Which of 15 crystals of space group P-3m1 reaches an elastic constant C12 of 32.0 GPa, within 5.0 GPa? We answer this with PBE in VASP 6.6.1, calculating one candidate at a time. The following table lists the mean nearest-neighbour distance for each candidate, taken from earlier calculations.

| candidate | mean nearest-neighbour distance (Å) |
|---|---|
| BaMg2Bi2 | 3.105 |
| Sr2CaO3 | 2.529 |
| Ti2MoN3 | 2.126 |
| AlIn2N3 | 2.222 |
| AlInCu2O4 | 1.920 |
| TlAu3O2 | 2.312 |
| Gd2O3 | 2.326 |
| RbAg3O2 | 2.343 |
| BaSr2Ti3O9 | 2.145 |
| BaSr2TiSn2O9 | 2.179 |
| YGa2N3 | 2.228 |
| NaAu3O2 | 2.310 |
| Ag3Br2Cl | 2.868 |
| BaCd2P2 | 2.807 |
| AlGaCu2O4 | 1.902 |

In earlier results, crystals of space group P-3m1 whose mean nearest-neighbour distance is larger mostly show an elastic constant C12 that is lower. The choice of candidates relies on this.

1. We start with Ti2MoN3, whose elastic constant C12 comes out as 169.2 GPa.
2. The result exceeds the target. We pick BaMg2Bi2, with a larger mean nearest-neighbour distance of 3.105 Å, and obtain 18.1 GPa.
3. To raise the value, the next candidate is Ag3Br2Cl, with a smaller mean nearest-neighbour distance of 2.868 Å. It gives 35.0 GPa.

This crystal reaches the target of 32.0 GPa within the tolerance, and the search stops.